To find the thickness of a film with (10-10) faces that brings the work function of NbC (NiAs type) to 3.758 eV (within 0.010 eV), a series of PBE calculations was run in GPAW. Runs are available only at 5.4, 10.8, 16.2 and 21.6 Å.

At 10.8 Å, the starting point, the result is 3.547 eV.

That is too low, and one run does not show which way to go. A second run at 5.4 Å gives 3.757 eV.

With 3.757 eV at 5.4 Å, the target is reached in two runs.